Target: a density of 6.99 g/cm³ (within 0.01 g/cm³) for Sn2Pb3Te3Se2 (Imm2). The share of Se replaced by S is varied and each setting is calculated with MACE-MPA-0 in MACE 0.3.16. Calculations are available only at 0, 25, 50, 75 and 100 %.

First run: 50 %, giving 7.05 g/cm³. The value is above the target. With one point the direction is unknown, so the next run is at 100 %, giving 6.92 g/cm³.

The last two results, joined by a straight line, point to about 73 %. At 75 %, the nearest setting, the result is 6.99 g/cm³. This is within the tolerance of the target, and the search ends after three runs.